**A wanted minimum direct gap for AlAs (zinc blende), reached by changing the biaxial strain in the (001) plane**

Goal: the biaxial strain in the (001) plane at which the minimum direct gap of AlAs (zinc blende) reaches 2.62 eV, within 0.01 eV. Calculations use G0W0@PBE in ABINIT 10.8.3. Geometry relaxation was done separately, using PBE. Calculations can be done for -4.5, -3, -1.5 and 0 % and for no other settings.

At -4.5 %, the first calculation gives 2.66 eV.

Run one was at an extreme setting. The value was above the target. Only one direction is left to search. -3 % was tried next. Result: 2.61 eV. This lies within the tolerance. The search ends.